## Debye temperature across a set of crystals of space group P-4m2

The aim is to find, among 15 crystals of space group P-4m2, one with a Debye temperature of 478.2 K within 10.0 K. Candidates are calculated one after the other with PET-OMat-S in UPET 0.3.1. The following table gives each candidate with its mean nearest-neighbour distance, taken from earlier calculations.

\begin{tabular}{lr}
\hline
candidate & mean nearest-neighbour distance (Å) \\
\hline
In6Sb5P & 2.81 \\
In2SbAs & 2.75 \\
SiGe3 & 2.45 \\
B2SbAs & 2.16 \\
In6Sb5N & 2.73 \\
Co2CuAg3Sn2 & 2.73 \\
MnFeNi3Pd3 & 2.58 \\
Al2GaInSb4 & 2.72 \\
Al3CuAs2Te2 & 2.53 \\
In6Sb5As & 2.83 \\
Li2VTe2 & 2.77 \\
Zr2SiGeS2 & 2.64 \\
CdCuS2 & 2.35 \\
Zn2TeS & 2.47 \\
BiVO4 & 2.19 \\
\hline
\end{tabular}

For crystals of space group P-4m2, earlier results indicate that the Debye temperature is mostly lower where the mean nearest-neighbour distance is larger. The choice of candidates follows this.

1. We start with In6Sb5P, which gives 194.1 K.
2. This lies below the target. With its smaller mean nearest-neighbour distance of 2.35 Å, CdCuS2 is calculated next and gives 210.5 K.
3. Below the target, the search moves to a smaller mean nearest-neighbour distance and takes B2SbAs (2.16 Å). This gives 527.7 K.
4. A linear estimate from the last two results places the target near a mean nearest-neighbour distance of 2.19 Å. The closest remaining candidate is BiVO4, at 2.19 Å, with 476.1 K.

This crystal meets the target of 478.2 K within the tolerance, and the search stops.